Suppose we need the Fermi velocity of TiN (rock salt) to be 6.75 ×10⁵ m/s, within 0.01 ×10⁵ m/s. We find the pressure that achieves this by calculating with RPBE in VASP at one setting after another. Runs were not possible at arbitrary settings. We could use 0, 1.5, 3 and 4.5 GPa and no others.

To start, we try 3 GPa, which gives 6.84 ×10⁵ m/s. The result lies above the target, but from a single run the right direction is unknown. A run at 4.5 GPa gives 6.88 ×10⁵ m/s. The last two runs define a straight line, and it meets the target at about −0.4 GPa. Since 0 GPa is the nearest setting we can use, we run there and find 6.75 ×10⁵ m/s. This meets the target within the tolerance, and the search stops here. All together, three runs were made.